# Selecting a crystal with a prescribed density from crystals of two elements

To find a density of 4.454 g/cm³ within 0.300 g/cm³ among 12 crystals of two elements, the candidates are calculated one by one with PBE in the unnamed code.

Each candidate's mean atomic mass is known in advance and appears in the following table.

```
candidate    structure  mean atomic mass (u)
NaTa2         P6_3/mmc                   128
ZrB2       cubic Laves                    38
Ta3Cu            Fm-3m                   152
Zr3W              Cmcm                   114
Cd2Se3          P4/mmm                    92
BF           CsCl type                    15
MnH5              R-3m                    10
In3B2             R-3m                    73
MgSe3           P6/mmm                    65
WSe2            P4/mmm                   114
ZnS7               R3m                    36
SrOs         NiAs type                   139
```

The choice of candidates is guided by earlier results for crystals of two elements, in which a higher mean atomic mass mostly coincides with a higher density. The calculation for WSe2, taken first, yields 8.131 g/cm³. Because the result is too high, MgSe3 is calculated next. Its mean atomic mass of 65 u is lower, and it yields 4.627 g/cm³. This crystal fulfils the condition, which concludes the search.